Using PBEsol in Quantum ESPRESSO, I searched for the biaxial strain in the (100) plane at which ScGaInN3 (Cm) has a volume per atom of 13.46 Å³, within 0.02 Å³. Calculations are possible at -1.6, -0.8, 0, +0.8 and +1.6 % only, and at no other setting.

At 0 %, the first run gives 13.57 Å³.

The current value is too high. From physics, stretching a crystal usually gives it more volume. The next setting is therefore -0.8 %, and there the value is 13.46 Å³. This is within the tolerance, so I ended the search here.